The pressure at which the lattice parameter c of Li2AlCuAs2 (R3m) reaches 19.52 Å, within 0.04 Å, was determined from PBEsol calculations performed with GPAW. No runs are possible at settings other than 0, 2.5, 5 and 10 GPa.

The search was started at 0 GPa, where 20.38 Å was found.
The value obtained so far was too high. Since pressure usually shortens the lattice parameters, the search moved to 5 GPa, which gave 19.87 Å.
A linear estimate from the previous two runs suggests 8.4 GPa. Accordingly, 10 GPa was chosen as the nearest available setting, yielding 19.51 Å.
With this value, the target is reproduced within the tolerance, and the search was terminated.